We look for the biaxial strain in the (010) plane that gives ZrTi2VN4 (P2/m) a maximum atomic spin moment of 0.581 μB, to within 0.020 μB. Each run is a PBEsol calculation in VASP 6.6.1. The choice of settings is fixed. Calculations can be done at -2, -1, 0, +1 and +2 %, and at no other values.

At 0 %, the first run gives 0.713 μB. Above target. To learn which way to move, a second run is made at +2 %. It gives 0.834 μB. Draw a straight line through the last two results. It hits the target at about -2.2 %. We run the nearest setting, -2 %, and get 0.370 μB. Between -2 % and 0 % the target is crossed. So the next run is at -1 %. It gives 0.590 μB. It meets the tolerance. In total the search took four runs.